Screening films that contain copper by work function

Which of 10 films that contain copper has a work function of 5.11 eV, within 0.04 eV? We calculate the work function for one candidate at a time with PBEsol in VASP.

Each candidate's mean nearest-neighbour distance, taken from earlier calculations:

```
candidate        crystal structure                     film  mean nearest-neighbour distance (Å)
CoCu3(001)                       –  14 Å, Co at the surface                                 2.50
CoCuSi2(010)                Pmc2_1                    5.6 Å                                 2.30
CoNiCu(010)                   Imm2                    8.8 Å                                 2.41
Zr4CuAuPt2(110)                  –   9 Å, Au at the surface                                 2.76
YCu(110)                 CsCl type                   12.1 Å                                 2.85
Ga2Cu(001)                  P4/mmm                   11.5 Å                                 2.59
AlCu(11-20)                   R-3m                    6.9 Å                                 2.53
Al4Cu(001)                    Immm                    7.0 Å                                 2.69
CuAu2(0001)                  P-3m1                   13.2 Å                                 2.65
CuPtO2(110)                   Pmna                    9.9 Å                                 1.93
```

In films that contain copper, a larger mean nearest-neighbour distance tends to come with a smaller work function. Earlier results show this, and it steers the next pick. First comes Al4Cu(001), with a result of 4.09 eV. The value is too low. Next comes CoCuSi2(010), whose mean nearest-neighbour distance is smaller, at 2.30 Å. It gives 4.15 eV. The result falls short of the target, so a smaller mean nearest-neighbour distance is needed. CuPtO2(110) has 1.93 Å and gives 5.13 eV. This crystal fits. No further candidate is needed.